### Search among crystals that contain zirconium for a target bulk modulus

This search looked for a bulk modulus of 97 GPa, within 5 GPa, among 12 crystals that contain zirconium. The bulk modulus was computed candidate by candidate with PET-OMat-S in UPET 0.3.1. Earlier calculations had already given the formation energy for every candidate. These values are shown in the table.

```
candidate           formation energy (eV/atom)
ZrPtRuSi2 (I-4m2)                      −0.8557
ZrTaSiC (R3m)                          −0.5869
Zr2VRu3Si3 (Amm2)                      −0.7742
ZrHf3Ti2N6 (C2/m)                      −1.7823
ZrTa2Si6 (C222)                        −0.4758
ZrHf2CN2 (C2/m)                        −1.5843
ZrAg5 (F-43m)                           0.0694
Zr2TaWN2 (P4mm)                        −0.4851
Zr2HfTiSi4Ge4 (C2)                     −0.4843
ZrInFeCo (F-43m)                       −0.1609
Zr3TaN4 (R-3m)                         −1.6019
ZrTiSi (P4/nmm)                        −0.7689
```

The choice of candidates followed a trend seen in earlier results for crystals that contain zirconium: where the formation energy was higher, the bulk modulus was mostly lower.

1. For ZrTa2Si6, the first candidate, the result was 161 GPa.
2. Since the value exceeded the target, ZrAg5 was chosen for its higher formation energy of 0.0694 eV/atom. Its result was 95 GPa.

This crystal met the target, so the search stopped here.